Finding the pressure that gives Al4O5 (Cmcm) a chosen band gap

Here the pressure serves as the setting to be tuned. The goal is a band gap of 1.60 eV for Al4O5 (Cmcm), within 0.01 eV, as calculated with HSE06@PBE in GPAW 26.7.0. The crystal structures had been relaxed with PBEsol before these calculations. Only the settings 0, 2.5, 5, 7.5 and 10 GPa are accessible in the calculations.

The initial setting is 0 GPa. It gives 1.83 eV. The first run was made at an extreme setting. Its result was too high. This left only the settings on one side as candidates. The next choice was 2.5 GPa, which gave 1.75 eV. Drawing a straight line through the last two points places the target near 7.2 GPa. At 7.5 GPa, the nearest setting, the result is 1.61 eV. The target was 1.60 eV, and this result lies within the tolerance. The search therefore ends.